The task was to find, by calculation with r2SCAN in VASP 6.6.1, the biaxial strain in the (001) plane at which Ga2AsN (Cm) has a strain normal to the plane of 0.57 % within 0.08 %. I should say that runs are possible at -1, -0.5, +0.5 and +1 % and at nothing in between.

Starting at −0.5 %, the result was 0.41 %.

Up to now the value is too low. It is known that a crystal that is stretched in a plane usually gets thinner across it. Following that, the search moves on to −1 %, where the result is 0.82 %. So no available setting works here. The results for the neighbouring settings −1 % and −0.5 % bracket 0.57 %, but both miss the tolerance. −0.5 % is the closer one, giving 0.41 %. If we join the two results with a straight line, it reaches 0.57 % at about −0.70 %.